**Searching crystals that contain boron for a target minimum direct gap**

The minimum direct gap of 15 crystals that contain boron is calculated one by one with r2SCAN in VASP until one comes within 0.1 eV of 4.1 eV. The calculations start from structures that had been relaxed beforehand with rev-vdW-DF2.

The candidates are listed below together with their known mean atomic masses.

| candidate | structure | mean atomic mass (u) |
|---|---|---|
| AlB2N3 | P6_3/mmc | 15.1 |
| AlB3P4 | Pmm2 | 22.9 |
| InB2N3 | Fmm2 | 29.7 |
| AlB2N3 | C2/m | 15.1 |
| GaB5P2N4 | Cm | 20.1 |
| AlBN2 | P-62m | 16.5 |
| BN | P6_3/mmc | 12.4 |
| GaBP2 | P-6m2 | 35.6 |
| AlBP2 | P-6m2 | 24.9 |
| AlB5P2N4 | P3m1 | 16.6 |
| Al3B5As8 | Pmm2 | 45.9 |
| Al2B2AsN3 | P-6m2 | 24.1 |
| BSb | P-6m2 | 66.3 |
| AlGaB2N4 | Pmm2 | 21.8 |
| AlB4PN4 | Cm | 15.7 |

Since earlier results for crystals that contain boron show that those with a higher mean atomic mass mostly have a smaller minimum direct gap, the mean atomic mass of each candidate offered a guide to where its minimum direct gap would lie.

The first result is that of AlB2N3 (C2/m): 3.4 eV.

This is too low, so a crystal with a lower mean atomic mass is next: BN, whose mean atomic mass is 12.4 u. It gives 4.2 eV.

With this, the search has found the crystal it was looking for after two runs.